Here we search among crystals. There are 10 crystals of space group Imm2 to choose from. We want a minimum optical phonon frequency of 38.8 cm⁻¹ (within 3.0 cm⁻¹). Each calculation uses UPET with PET-OMat-S and covers one candidate.

Earlier calculations give the bulk modulus of each candidate. They are listed below.

```
candidate     bulk modulus (GPa)
AlGa2In2P5                  69.7
NiPdPtSi6                  135.7
Al5As3P2                    72.5
GeSn3C2                     81.4
Ga5AsP3N                    82.0
Ta2W2Si7Ge                 186.7
TiTa3NbC5                  299.5
Al2In3Sb3As2                46.1
ZrHfTiN3                   248.2
AlGa2As2N                   83.8
```

In earlier results for crystals of space group Imm2, bulk modulus and minimum optical phonon frequency mostly rise together. So we pick candidates by their bulk modulus.

First up: GeSn3C2. We get a minimum optical phonon frequency of 70.5 cm⁻¹. Since the value exceeds the target, the next candidate should have a lower bulk modulus. This is Al2In3Sb3As2, at 46.1 GPa, which yields 38.0 cm⁻¹. This crystal meets the target, 38.8 cm⁻¹, and we stop after two runs.